Candidates are drawn from 14 crystals of space group Pmm2, and for each in turn the density of states near the Fermi level is calculated with PBE in GPAW. The aim is a value of 0.227 states/eV per atom, within 0.010 states/eV per atom. All structures used here had first been relaxed with r2SCAN.

For all candidates the mean atomic mass is available in advance:

<table>
<tr><th>candidate</th><th>mean atomic mass (u)</th></tr>
<tr><td>Ti3MoSi2Ge2</td><td>55</td></tr>
<tr><td>Zr2TiNbSi2C2</td><td>50</td></tr>
<tr><td>TiMoSi2</td><td>50</td></tr>
<tr><td>Ti3WSi2Ge2</td><td>66</td></tr>
<tr><td>ZrMoSi2</td><td>61</td></tr>
<tr><td>Ti2NbMoSi4</td><td>50</td></tr>
<tr><td>SiGeSn2</td><td>85</td></tr>
<tr><td>Si5Pb3</td><td>95</td></tr>
<tr><td>GeSnPb3C3</td><td>106</td></tr>
<tr><td>TiWSi2</td><td>72</td></tr>
<tr><td>HfMoSi2</td><td>83</td></tr>
<tr><td>ZrHfV2Si4</td><td>60</td></tr>
<tr><td>TiTaSi2</td><td>71</td></tr>
<tr><td>NbWSiC</td><td>79</td></tr>
</table>

The choice is guided by earlier results for crystals of space group Pmm2, in which a higher mean atomic mass is mostly accompanied by a lower density of states near the Fermi level.

The first calculation, for ZrHfV2Si4, yields 0.499 states/eV per atom.

The result exceeds the target. The next candidate is therefore Si5Pb3, whose mean atomic mass is higher at 95 u, and it yields 0.230 states/eV per atom.

The result falls within the tolerance of the target, so this is the crystal being sought.